We seek, among 12 crystals of three elements, a crystal whose Young's modulus equals 59.6 GPa to within 10.0 GPa, calculating the Young's modulus of each candidate in turn with MACE using MACE-MPA-0.

For each of the candidates, the volume per atom has already been calculated in earlier work, and these values are collected in the table below.

| candidate | structure | volume per atom (Å³) |
|---|---|---|
| ZrSnC2 | P-4m2 | 16.3 |
| Ti3CrN4 | Pm-3m | 9.2 |
| NiPtRu2 | Cm | 13.7 |
| NbPt2Mo | Pmm2 | 15.8 |
| GaSbO4 | P3_121 | 16.1 |
| MgGa6Ir6 | P6/mmm | 16.1 |
| MoSnS4 | Imma | 22.2 |
| Al3Ru4Mo | I4/mmm | 14.0 |
| Al5As4P | Cm | 22.8 |
| Y3SbP2 | Immm | 25.1 |
| ZnHgS2 | P-6m2 | 23.5 |
| Eu2MgO3 | Immm | 14.3 |

Earlier results for crystals of three elements show that those with a larger volume per atom mostly have a lower Young's modulus, and this trend guided the choice of candidates.

1. Eu2MgO3 is taken as the first candidate and yields 141.0 GPa.
2. As the result exceeds the target, the search turns to a crystal with a larger volume per atom, namely ZrSnC2 (16.3 Å³), and obtains 66.0 GPa.

As this result meets the target within the tolerance, this crystal is the one being looked for, and the search was complete after two runs.